At which biaxial strain in the (11-20) plane does the mean nearest-neighbour distance of MgCdSn2O6 (R3) reach 2.0889 Å, within 0.0010 Å? We answer this with a series of MACE-MPA-0 calculations in MACE 0.3.16. Because the runs could be performed only at -2.4, -1.2, 0, +1.2 and +2.4 %, the search for the wanted value is restricted to these settings.

At +1.2 %, the initial run gives 2.0917 Å. The value so far was too high. Because stretching a crystal usually moves its atoms apart, the next run used -1.2 %, which gave 2.0789 Å. Since the target falls between the values at -1.2 % and +1.2 %, we try 0 %, which lies in between, and obtain 2.0886 Å. The value is therefore acceptable, and the search concludes after three runs in total. Interpolated between the calculated settings, the point giving exactly 2.0889 Å lies at about +0.12 %.

Taken together, the runs form the sequence shown in the table below, from first to last.

| strain (%) | mean nearest-neighbour distance (Å) |
|---|---|
| 1.2 | 2.0917 |
| -1.2 | 2.0789 |
| 0 | 2.0886 |